The question here is which of 9 crystals that contain selenium has a band gap of 1.29 eV to within 0.07 eV. We calculate the band gap candidate by candidate with r2SCAN+D3(BJ), using GPAW. All structures were taken from an earlier relaxation with PBE+D3(BJ).

The table below gives the mean atomic mass of each candidate, which is known beforehand.

```
candidate	mean atomic mass (u)
AuSe3 (P4/mmm)	108.47
Ga2TeSe (R3m)	86.50
Ga4SeS3 (P3m1)	56.76
Ga8Te4SeS3 (P3m1)	77.71
GaSbTeSe2 (R3m)	95.41
GeSn2Se6 (C2/m)	87.10
Al2SeS (P3m1)	41.25
Al2SeS (R3m)	41.25
SeS (P1)	55.52
```

Earlier results for crystals that contain selenium show that those with a higher mean atomic mass mostly have a smaller band gap, and we use this to guide the choice among them.

Calculating Ga2TeSe first, we find a band gap of 0.67 eV. The result falls short of the target, which points to a lower mean atomic mass. We therefore take SeS (55.52 u) and obtain 1.28 eV. That result lies within the tolerance, which makes this crystal the one sought. The search took two runs in total.